Using PBEsol in VASP, we look for the biaxial strain in the (100) plane at which LiNbZnO4 (P4_122) has a strain normal to the plane of 0.4 %, give or take 0.1 %. The workflow can run calculations only at -1, -0.5, +0.5 and +1 %.

The first run, at +0.5 %, gives -0.4 %. The current value is too low. Since a crystal that is stretched in a plane usually gets thinner across it, the next setting has to lie on the side that corrects this, which is -1 %. It gives 0.8 %. From a straight line through the last two points, the target should lie near -0.50 %. The nearest setting we can use is -0.5 %, and it gives 0.4 %. The result is within the tolerance, which ends the search.

The following table gives each run from the steps above, in the order in which they were made.

| strain (%) | normal strain (%) |
|---|---|
| 0.5 | -0.4 |
| -1 | 0.8 |
| -0.5 | 0.4 |